The target is a volume per atom of 21.577 Å³ for LaTaP2Cl2 (R-3m), with a tolerance of 0.100 Å³. The setting varied is the pressure. Each run uses PBE in CP2K. Calculations are available only at 0, 2, 4 and 6 GPa.

The first run is at 0 GPa. It gives 23.464 Å³. A result that is too high calls for a change of setting. The change is chosen because pressure lowers the volume per atom. 2 GPa is taken next. It yields 22.759 Å³.

A linear estimate from the last two runs puts the target near 5.4 GPa. The closest setting that can be used is 6 GPa. The run there gives 21.513 Å³. The tolerance is met. The search took three runs in total.